Searching crystals that contain oxygen for the desired elastic constant C44

Among 9 crystals that contain oxygen, the one with an elastic constant C44 of 88.12 GPa, within 2.00 GPa, was sought by calculating one candidate after another with r2SCAN in the unnamed plane-wave code.

Previous calculations supply the formation energy for all candidates, listed in the table that follows.

```
candidate  structure  formation energy (eV/atom)
BaCaTi2O6      Fm-3m                       −3.37
MgZn3O4         P3m1                       −1.94
TiNiO3           R-3                       −2.48
ZnCdCu2O4     P4/mmm                       −0.86
BaLaTi2O6      Fm-3m                       −3.47
ZrTeO          P2_13                       −2.18
Sr2HfPbO6      Fm-3m                       −2.72
ZnCdSn2O4     P4/mmm                       −0.90
TaAlO4      I4_1/amd                       −3.11
```

For crystals that contain oxygen, previous results indicate that the elastic constant C44 is mostly lower when the formation energy is higher, and the search made use of this.

BaCaTi2O6 is taken first, and its elastic constant C44 comes to 121.91 GPa.

Since the result lies above the target, the next candidate has a higher formation energy. It is ZrTeO, at −2.18 eV/atom, and it gives 52.96 GPa.

A linear estimate based on the last two results suggests a formation energy of about −2.79 eV/atom. The nearest remaining candidate is Sr2HfPbO6, at −2.72 eV/atom, with a result of 67.69 GPa.

To raise the value, the search moves to a lower formation energy and takes TaAlO4 (−3.11 eV/atom), which gives 88.69 GPa.

The value is close enough to 88.12 GPa to identify this crystal as the one sought, after four runs.